Which biaxial strain in the (001) plane gives the wanted volume per atom for YIn4N5 (I4/m)

I looked for the biaxial strain in the (001) plane at which YIn4N5 (I4/m) has a volume per atom of 12.99 Å³, within 0.02 Å³. The runs used r2SCAN in VASP. We can only run it at -1.5, -0.75, 0, +0.75 and +1.5 %.

The starting point was 0 %, which gave 13.09 Å³. The value so far is too high. We know that stretching a crystal usually gives it more volume. So I tried -0.75 % next. It gives 12.98 Å³. This lies within the tolerance of the target. The search took two runs.